For 11 crystals that contain titanium, the bulk modulus is calculated with PET-OMat-S in UPET 0.3.1, candidate by candidate, until one reaches 105 GPa within 7 GPa. For each candidate, the formation energy is already known from earlier calculations:

```
candidate	structure	formation energy (eV/atom)
Zr2HfTi2N5	Immm	-1.77
Ti3V2C2N3	R3m	-1.20
TiAl2Rh	R-3m	-0.44
TiAlAg2	Cmcm	-0.09
Ti2Nb3CrN6	P3m1	-1.13
TiVCo4Sn2	P4/nmm	-0.24
Ti2HgSn	Pmmm	-0.15
HfTiPd6	P4/mmm	-0.76
Ti2VCN2	Immm	-1.28
TiNi4W	F-43m	-0.13
ZrTi6C2N5	Cm	-1.53
```

In crystals that contain titanium, the bulk modulus is mostly lower when the formation energy is higher, as earlier results show. The search uses this trend to pick candidates.

The first run, for Ti2VCN2, yields a bulk modulus of 274 GPa. With the value too high, TiAlAg2 follows, with a higher formation energy of -0.09 eV/atom. It yields 104 GPa. This crystal meets the target of 105 GPa, found after two runs.